Calculations with PBEsol+D3(BJ) in SIESTA were used to determine at which pressure the density of AlGaInP3 (Cm) comes to 4.071 g/cm³, within 0.009 g/cm³. Runs are available at 0, 1, 2 and 4 GPa and at no other settings, which means the setting in question can only be one of these.

A first calculation at 0 GPa yields 3.889 g/cm³.
It is known that pressure raises the density. With the current value too low, this pointed the search toward 1 GPa, and the run there gave 3.936 g/cm³.
A linear estimate from the last two results places the target near 3.9 GPa. The closest setting available is 4 GPa, where the value is 4.068 g/cm³.
Since the value is within the tolerance, the search ends at this run, having used three runs in total.

The table below lists every run described above, in the order in which it was carried out.

| pressure (GPa) | density (g/cm³) |
|---|---|
| 0 | 3.889 |
| 1 | 3.936 |
| 4 | 4.068 |